We need the pressure that brings the change in volume per atom of HfTi2NbN4 (Pmm2) to -2.188 %, within 0.080 %. Runs are made with MACE-MPA-0 in MACE. Results can be obtained only for 1.5, 3, 4.5 and 6 GPa.

At 1.5 GPa, the first calculation gives -0.581 %.

Run one was made at an extreme setting and came out too high. That leaves settings on one side only. 3 GPa is next, with a result of -1.142 %.

The last two points, joined by a straight line, hit the target near 5.8 GPa. Next run: 6 GPa. Result: -2.212 %.

This falls within the tolerance, and the search is done.

The table gives every run described above, in order of execution.

\begin{tabular}{lr}
\hline
pressure (GPa) & change in volume (\%) \\
\hline
1.5 & -0.581 \\
3 & -1.142 \\
6 & -2.212 \\
\hline
\end{tabular}